## A search over the biaxial strain in the (111) plane for a wanted band gap of K2NaAlF6 (Fm-3m)

The aim of this experiment is to find the biaxial strain in the (111) plane at which K2NaAlF6 (Fm-3m) has a band gap of 6.748 eV, with a tolerance of 0.010 eV. The runs use PBE+D3 in CP2K. The possible settings for a run are limited to -0.75, 0, +0.75 and +1.5 %, so the answer has to be found among these values.

Starting at 0 %, the result is 6.896 eV.

A second run at -0.75 % is needed, as the value is too high and one point alone cannot show which way to go. It yields 6.958 eV.

From the last two results a linear estimate of +1.79 % follows. The nearest available setting to this is +1.5 %, which gives 6.748 eV.

With this the target of 6.748 eV is met within the tolerance, and the search is complete.